# Finding the biaxial strain in the (0001) plane at which AlGaSbP (R3m) reaches a set maximum zone-centre phonon frequency without LO shift

This search looks for the biaxial strain in the (0001) plane at which the maximum zone-centre phonon frequency without LO shift of AlGaSbP (R3m) equals 337.0 cm⁻¹ within 2.0 cm⁻¹. Each run is a PBE calculation in VASP. The workflow only runs at a fixed set of settings, so I can choose among -1, 0, +1 and +2 % and no other values.

I start at 0 %, which gives 362.1 cm⁻¹.

Since the result is too high and one point does not show the direction, I add a run at +1 %. It yields 349.7 cm⁻¹.

From the last two runs, a linear estimate gives roughly +2.0 %. I use +2 %, as close as the settings allow, and get 337.2 cm⁻¹.

This meets the target: +2 % gives 337.2 cm⁻¹. I needed three runs.

The following table gives the complete sequence of runs, in the order I ran them.

```
strain (%)	max. phonon at Γ, no LO shift (cm⁻¹)
0	362.1
1	349.7
2	337.2
```